The question was which of 16 crystals that contain aluminium has a band gap of 2.88 eV, to within 0.20 eV. I calculated the band gap for one candidate at a time with RPBE in ABINIT 10.8.3. Bear in mind that the structures were relaxed with a different method, PBE, before these runs.

We already have the mean atomic mass for all of them, as listed here.

| candidate | mean atomic mass (u) |
|---|---|
| LaAlO3 (R-3c) | 43 |
| ScAlMgO4 (R3m) | 23 |
| AlGaIn2As2P2 (Pm) | 67 |
| AlIn2SbP2 (I4mm) | 73 |
| Al5AuW2 (P4/mmm) | 87 |
| AlAg (I4_1/amd) | 67 |
| Sc3AlN4 (Pm-3m) | 27 |
| AlCo (CsCl type) | 43 |
| Nb2AlC (P6_3/mmc) | 56 |
| YAlO3 (cubic perovskite) | 33 |
| GaAlN2 (Pmn2_1) | 31 |
| YAlO3 (P6_3/mmc) | 33 |
| TiAl (P4/mmm) | 37 |
| YAlO3 (R-3c) | 33 |
| AlGaCu2O4 (P-3m1) | 36 |
| AlNi (CsCl type) | 43 |

Among crystals that contain aluminium, a higher mean atomic mass usually goes with a smaller band gap, at least in earlier results. That steered which candidates I picked.

I started with Nb2AlC, which came out at 0.00 eV. Too low, so I moved to a crystal with a lower mean atomic mass, namely GaAlN2 (31 u), which gave 2.87 eV. This crystal fits the target, so no further candidates needed checking.